Searching among crystals of space group P4/mmm for a crystal with a chosen elastic constant C44

The aim is to find which of 12 crystals of space group P4/mmm has an elastic constant C44 of 92.09 GPa, within 4.00 GPa, calculating one candidate at a time with PBEsol in the unnamed code.

Earlier calculations already provide volume per atom for all candidates, summarised in this table.

```
candidate	volume per atom (Å³)
TaNb4Mo5	16.30
Ba3Hf2SnO9	14.25
Al3NiAg2	14.47
Zr2TiNbN4	10.91
YInF6	19.07
GaNi5As	11.79
AlCuRh2	12.80
Mn4Co3Ni	11.29
SrTi2SnO6	11.83
TiRu2W	14.31
Co2AuSn	14.03
CaGe3Se2S2	21.39
```

Guiding the choice is a rule from earlier results for crystals of space group P4/mmm: as volume per atom rises, elastic constant C44 mostly falls.

1. The search begins with Zr2TiNbN4, which gives 132.79 GPa.
2. Since the result is too high, Co2AuSn is chosen next for its larger volume per atom of 14.03 Å³, and it gives 113.03 GPa.
3. Joining the last two results by a straight line gives a volume per atom of about 17.34 Å³. TaNb4Mo5, with 16.30 Å³, is nearest among those left and yields 69.56 GPa.
4. From the last two results, a straight line points to a volume per atom of about 15.12 Å³. Closest to that is Al3NiAg2, with 14.47 Å³, which gives 60.98 GPa.
5. That is further from the target than before, so the volume per atom of Al3NiAg2 did not predict it well. The search continues. Since the result is too low, Ba3Hf2SnO9 is chosen next for its smaller volume per atom of 14.25 Å³, and it gives 92.76 GPa.

The target is reached with Ba3Hf2SnO9, at 92.76 GPa. In total, five runs were needed.